## Locating a crystal with a given effective electron mass among crystals of space group Amm2

Which of 9 crystals of space group Amm2 has an effective electron mass of 0.41 mₑ, to within 0.01 mₑ? The effective electron mass is calculated for one candidate at a time, with r2SCAN in VASP 6.6.1.

Earlier calculations give the minimum direct gap of each candidate, as listed in the table below.

| candidate | minimum direct gap (eV) |
|---|---|
| AlGa2InP4 | 1.7 |
| Sc3Al2BN6 | 1.5 |
| TlSbF8 | 2.2 |
| ZnCdGe4O10 | 2.5 |
| ZnCdSi4O10 | 4.0 |
| Al8As5P3 | 1.8 |
| AlGa3As3P | 1.4 |
| ZnCdSn4O10 | 1.5 |
| ZrHfSi2O8 | 3.8 |

For crystals of space group Amm2, previous calculations suggest that the minimum direct gap and the effective electron mass tend to rise together. We choose the next candidate on that basis.

The search begins with AlGa3As3P, for which the result is 0.10 mₑ. This is too low, so the next candidate should have a larger minimum direct gap: ZnCdGe4O10, with 2.5 eV. It gives 0.24 mₑ. The last two results, joined by a straight line, point to a minimum direct gap near 3.8 eV. We therefore try ZrHfSi2O8 (3.8 eV), the nearest remaining candidate, and obtain 0.41 mₑ. This is the crystal we were looking for, so the search stops here.